The question is at which pressure the change in volume per atom of KLaSn2O6 (P4/mmm) reaches -3.9 %, within 0.3 %. Calculations with WC in SIESTA answer it. Calculations are available only at 2.5, 5, 7.5 and 10 GPa, so the answer must be chosen from these settings.

The search begins at 2.5 GPa with a value of -1.6 %. A value above the target at the extreme first setting leaves only the settings on one side. Of these, 7.5 GPa comes next and yields -4.4 %. The next run is placed at 5 GPa, between 2.5 GPa and 7.5 GPa, whose results lie on either side of the target. It gives -3.1 %. The search ends without a match. Neighbouring settings 5 GPa and 7.5 GPa give results on either side of -3.9 %, neither within the tolerance. Of the two, 7.5 GPa comes closest with -4.4 %. Interpolating linearly between them gives about 6.5 GPa for the target.